Which of these 14 crystals that contain magnesium comes to a minimum optical phonon frequency of 27.83 cm⁻¹ within 4.00 cm⁻¹? Candidates are taken one at a time, with PBEsol calculations in VASP.

Values of volume per atom already calculated for the candidates:

| candidate | structure | volume per atom (Å³) |
|---|---|---|
| MgCdSe2 | R3m | 27.17 |
| Mg2Zn3CdO6 | R3 | 12.49 |
| MgZn2CdTe4 | Pm | 30.80 |
| Mg3HgSeS3 | P3m1 | 24.14 |
| LiMgCdPd | F-43m | 16.52 |
| Mg2HfSiO6 | R3 | 9.93 |
| MgScPtSi | P6_3mc | 17.30 |
| MgZr | R-3m | 21.72 |
| Mg2Zn3TeS4 | R3m | 22.23 |
| MgZnO2 | Pmc2_1 | 11.85 |
| MgTe | R3m | 33.41 |
| Mg10CdPb | P-62m | 22.53 |
| MgZnO2 | Pc | 11.85 |
| Ca2MgTe3 | P-3m1 | 29.37 |

Among crystals that contain magnesium, a larger volume per atom has mostly gone with a lower minimum optical phonon frequency in earlier results. The search uses this as a guide.

The first candidate is MgZnO2 (Pc), and its minimum optical phonon frequency comes out as 100.82 cm⁻¹. Too high. Moving to a larger volume per atom, we try Mg3HgSeS3 (24.14 Å³), which gives 30.62 cm⁻¹. That matches the target of 27.83 cm⁻¹. Search closed after two runs.